ZnHg4Se5 (R3m): setting the density through the choice of strain along [0001] under uniaxial stress

The question is at which strain along [0001] under uniaxial stress the density of ZnHg4Se5 (R3m) reaches 7.72 g/cm³, within 0.01 g/cm³. I approached it with Stillinger-Weber calculations in LAMMPS. Runs are possible at -2, -1, 0, +1 and +2 % and at no other settings.

At 0 %, the calculation gives 7.79 g/cm³. At this point the result is too high. It is known that stretching a crystal usually lowers its density, so the search moves to +1 %. This gives 7.75 g/cm³. Linearly, the target would be reached at about +1.8 %. The nearest setting available is +2 %, and it yields 7.72 g/cm³. With the result inside the tolerance, the search stops at this point.